The question is what biaxial strain in the plane normal to [111] brings the shortest interatomic distance of Cu3N (Pm-3m) to 1.865 Å, give or take 0.001 Å. It is settled by LDA calculations in the unnamed plane-wave code. Calculations are limited to 0, +0.5, +1, +1.5, +2 and +2.5 %.

At 0 %, the first calculation gives 1.860 Å. +0.5 % is tried next because the value so far is too low and stretching a crystal usually moves its atoms apart. The result is 1.862 Å. Still short of the target, so the search continues in the same direction to +1 %, giving 1.863 Å. A straight line through the last two runs reaches the target at about +2.00 %. The nearest available setting, +2 %, gives 1.867 Å. The last two runs, joined by a straight line, point to about +1.50 %. The run is made at +1.5 %, the nearest setting, and gives 1.865 Å. This is close enough, and the search ends.